### Finding a crystal with a required longitudinal speed of sound among crystals that contain nitrogen

The task is to find, among 11 crystals that contain nitrogen, a crystal whose longitudinal speed of sound is 5.09 km/s, allowing a deviation of 0.08 km/s. We calculate the candidates one after another with PET-OMAD-S in UPET. The following table gives the volume per atom for every candidate. These values were obtained in earlier calculations.

\begin{tabular}{lrr}
\hline
candidate & structure & volume per atom (Å³) \\
\hline
HfTiN2 & P-6m2 & 10.3 \\
La3Ge2N3O4 & Immm & 12.6 \\
ZrHf2N2 & R-3m & 13.8 \\
AlB5N6 & P3m1 & 6.6 \\
Y4HfN5 & I4/m & 13.5 \\
YSc2In2N5 & Amm2 & 12.4 \\
GaIn4As3N8 & P3m1 & 14.5 \\
AlIn6BP6N2 & Imm2 & 20.1 \\
Zr2HfN3 & C2/m & 11.6 \\
AlGaIn2N4 & P3m1 & 13.2 \\
NaLiH4N2 & Fdd2 & 9.1 \\
\hline
\end{tabular}

Within crystals that contain nitrogen, earlier results show that the longitudinal speed of sound is mostly lower when the volume per atom is larger. This observation guides the choice that follows.

Our starting candidate is YSc2In2N5, whose longitudinal speed of sound is found to be 7.13 km/s. The result lies above the target. We therefore turn to GaIn4As3N8, which has a larger volume per atom of 14.5 Å³, and obtain 5.04 km/s. This crystal meets the target within the tolerance, which concludes the search.